The volume per atom of Li2AgBi (F-43m) should come to 18.132 Å³, within 0.070 Å³. Calculations in the unnamed code with r2SCAN show at which share of Bi replaced by Sb this happens. Runs are possible only at 0, 25, 50, 75 and 100 %.

We start at 75 % and get 18.452 Å³. The value lies above the target, and a single point gives no direction. We therefore try 50 % and get 18.823 Å³. The last two runs, joined by a straight line, point to about 97 %. The next run, at 100 %, the nearest available setting, gives 18.095 Å³. This meets the target of 18.132 Å³ within the tolerance, and the search stops.

All runs described above appear here in the order of their execution.

```
share replaced (%)	volume per atom (Å³)
75	18.452
50	18.823
100	18.095
```